At what biaxial strain in the (110) plane does the volume per atom of YV2BiO8 (I-4m2) reach 14.39 Å³, within 0.02 Å³? To be settled by CHGNet 0.3.0 calculations in the chgnet package. The available settings are -3, -1.5, 0, +1.5 and +3 %. No runs are possible between or beyond them.

At 0 % the result is 14.35 Å³. As the value is too low and stretching a crystal usually gives it more volume, the search moves to +1.5 %. This gives 14.46 Å³. The target of 14.39 Å³ lies between the results of the neighbouring settings 0 % and +1.5 %. Both fall outside tolerance, so the search stops here. 0 % is the nearer, at 14.35 Å³. A straight line between them meets the target at roughly +0.5 %.